# Finding the right density among crystals that contain tungsten

Looking for a density of 10.95 g/cm³ within 0.30 g/cm³ among 10 crystals that contain tungsten, calculating one candidate at a time with BEEF-vdW in VASP 6.6.1. Known mean atomic mass values for the candidates:

```
candidate,structure,mean atomic mass (u)
WO2,fluorite,72
Ni4WMo3Se16,C2,82
TiWSi4,F222,57
RuWO4,Cmmm,58
Pt2WMo5,P-4m2,132
HfWSi,Pnma,130
WMo2Te4Se2,P3m1,116
Cu2W,P6/mmm,104
Ni2Pt2W,C2/m,138
ZrHf2W3N6,P3,90
```

The choice is guided by earlier results for crystals that contain tungsten, where a higher mean atomic mass mostly came with a higher density.

Ni4WMo3Se16 goes first and gives 6.83 g/cm³. Too low, so we chose WMo2Te4Se2, with a higher mean atomic mass of 116 u. It gives 7.42 g/cm³. Below target. Next is Pt2WMo5, with a higher mean atomic mass (132 u). Result: 13.79 g/cm³. The linear estimate points to a mean atomic mass of about 125 u. Closest among the rest is HfWSi, with 130 u. Result: 13.00 g/cm³. Search closed after four runs without a hit. Going by the results so far and the rule we used to steer the search, the crystal we want should have a mean atomic mass between 116 u and 130 u, but none of the remaining candidates falls in that window. The closest was HfWSi, at 13.00 g/cm³.